The mean nearest-neighbour distance of FeCu3Si4 (R3) and the pressure needed to hit the target

The question was what pressure brings the mean nearest-neighbour distance of FeCu3Si4 (R3) to 2.387 Å, give or take 0.002 Å. I searched for the answer with PBE in VASP. Any run I do has to be at one of 0, 2.5, 5 and 7.5 GPa, as no other settings are possible.

My first run, at 0 GPa, gave 2.419 Å.
The value so far was too high. Since pressure usually brings the atoms closer together, I knew which side to go to, and the next run at 2.5 GPa gave 2.408 Å.
A linear estimate from the two latest runs gives about 7.3 GPa. The nearest available setting is 7.5 GPa, and there the result was 2.388 Å.
That falls within the tolerance, so I did not need further runs. It took three runs in all.